This section describes a search among 9 crystals that contain caesium for a formation energy of -1.391 eV/atom, within a tolerance of 0.080 eV/atom. Each candidate was calculated in turn with PBEsol as implemented in GPAW 26.7.0. The following table lists the volume per atom of each candidate, taken from earlier calculations.

```
candidate,volume per atom (Å³)
CsRbInAuCl6 (F-43m),27.8
CsSnBrCl2 (P4/mmm),35.2
Cs2CdSnBr2Cl4 (I4/mmm),32.3
Cs2KAgF6 (Fm-3m),19.2
Cs4Si3Se3 (Fmm2),36.5
Cs2PbI5Br (I4mm),42.4
Cs2MnF4 (I4/mmm),19.4
CsZnPS4 (I-4),29.1
CsYO2 (P6_3/mmc),17.9
```

In earlier results for crystals that contain caesium, the volume per atom and the formation energy mostly rise together, so that a larger volume per atom goes with a higher formation energy. We use this to pick candidates. For the first candidate, CsZnPS4, the calculation yields a formation energy of -0.621 eV/atom. Too high a value calls for a smaller volume per atom. The next candidate is Cs2MnF4, at 19.4 Å³, and it gives -2.551 eV/atom. The linear estimate based on the last two results is a volume per atom of about 25.2 Å³. We therefore calculated CsRbInAuCl6, whose volume per atom of 27.8 Å³ is the closest among those left, and obtained -1.312 eV/atom. That matches the target of -1.391 eV/atom, so this is the crystal sought, found after three runs.